## Finding the strain along [100] under uniaxial stress that gives NaYC2O6 (C2) the band gap I want

Which strain along [100] under uniaxial stress brings the band gap of NaYC2O6 (C2) to 4.729 eV, within 0.004 eV, can be answered with PBE calculations in Quantum ESPRESSO 7.5, and that is what was done here. Runs are only possible at -1.6, -0.8, 0, +0.8 and +1.6 %, so the answer has to come from one of those settings.

The first run, at 0 %, gives 4.686 eV. This falls short of the target, but one point alone does not tell the direction, so the next run is at +0.8 %. It gives 4.666 eV. A linear estimate from the last two results points to roughly -1.72 %. Running at -1.6 %, the nearest setting to that, gives 4.727 eV. That falls within the tolerance, so no further runs are needed.

For reference, here are all the runs described above, in the order I made them:

| strain (%) | band gap (eV) |
|---|---|
| 0 | 4.686 |
| 0.8 | 4.666 |
| -1.6 | 4.727 |